A search of crystals of three elements by elastic constant C33

There are 9 crystals of three elements to choose from. The target is an elastic constant C33 of 153.8 GPa, with a tolerance of 10.0 GPa. The candidates are calculated one after another with LDA in SIESTA 5.4.2. The table below lists the volume per atom of each candidate. These values come from earlier calculations.

```
candidate  structure  volume per atom (Å³)
MgHg2S3         P3m1                 24.19
SiSnC2           R3m                 12.96
CdHgS2        P4/mmm                 19.63
Ba4Bi2O       I4/mmm                 34.86
Hg3SeS2         P3m1                 25.96
Si2GeSn        P-4m2                 23.76
Al4Se3S         P3m1                 23.38
ReMoO6        P4/mmm                 13.20
Ni2TeSe         P4mm                 17.71
```

We use a trend to guide the search. For crystals of three elements, earlier results link a larger volume per atom to a lower elastic constant C33 in most cases.

I started with SiSnC2. The calculation gives 406.4 GPa. The value lies above the target. A crystal with a larger volume per atom is therefore next. This is CdHgS2, at 19.63 Å³. The result is 159.1 GPa. This crystal meets the target. No further candidates need to be checked.